PBE calculations in SIESTA are used to find, among 14 crystals that contain nickel, one with a degree of spin polarisation near the Fermi level of 19.0 %. A result within 2.0 % counts as a match. Candidates are calculated one by one. PBEsol was used for the preceding structure relaxation. The table below gives the known mean atomic mass of every candidate.

```json
[
  {"candidate": "Fe2CoNi (P4/mmm)", "mean atomic mass (u)": 57.3},
  {"candidate": "MnFeCoNi5 (Pmmm)", "mean atomic mass (u)": 57.9},
  {"candidate": "CoNi2Pt (P2/m)", "mean atomic mass (u)": 92.8},
  {"candidate": "MnCoNi6 (P4/mmm)", "mean atomic mass (u)": 58.3},
  {"candidate": "CoNi2Pd2 (I4mm)", "mean atomic mass (u)": 77.8},
  {"candidate": "Ni2Cu2Ru (C2/m)", "mean atomic mass (u)": 69.1},
  {"candidate": "CoNiPdPt (Pm)", "mean atomic mass (u)": 104.8},
  {"candidate": "La2AlNiO6 (P4/mmm)", "mean atomic mass (u)": 45.9},
  {"candidate": "Fe4Co3Ni (Pmm2)", "mean atomic mass (u)": 57.4},
  {"candidate": "CoNi2Pt (R-3m)", "mean atomic mass (u)": 92.8},
  {"candidate": "Mn3NiN (P4/mmm)", "mean atomic mass (u)": 47.5},
  {"candidate": "MnCoNi5Au (Pmmm)", "mean atomic mass (u)": 75.5},
  {"candidate": "CoNi4Pd5 (P-6m2)", "mean atomic mass (u)": 82.6},
  {"candidate": "VNiSiGe (Pmn2_1)", "mean atomic mass (u)": 52.6}
]
```

Among crystals that contain nickel, those with a higher mean atomic mass mostly have a higher degree of spin polarisation near the Fermi level. The search uses this as a guide. Starting with CoNi4Pd5 gives 81.7 %. Above the target. The search turns to La2AlNiO6, whose mean atomic mass is 45.9 u, a lower value. Its result is 0.9 %. By a straight line through the last two results, the target lies at a mean atomic mass of about 54.1 u. Among those not yet calculated, VNiSiGe is closest, with 52.6 u. Its result is 19.2 %. This crystal is the one sought. The search ends.